Goal: the biaxial strain in the (010) plane where TiTaRe2 (Pmmm)'s mean nearest-neighbour distance comes to 2.687 Å, within 0.001 Å. Calculations are done with PBEsol in VASP 6.6.1. We can run the calculation at -1, 0, +1 and +2 % only.

The first run is at 0 %. It gives 2.680 Å. This is below the target. With only one run, the direction is unclear. So we also run at +1 %. The result is 2.673 Å.

From the last two runs, a straight line puts the target at about −1.0 %. The nearest setting is −1 %. There we get 2.687 Å. This meets the target. At −1 % the value is 2.687 Å.

Here are all the runs, in the order in which they were made.

| strain (%) | mean nearest-neighbour distance (Å) |
|---|---|
| 0 | 2.680 |
| 1 | 2.673 |
| −1 | 2.687 |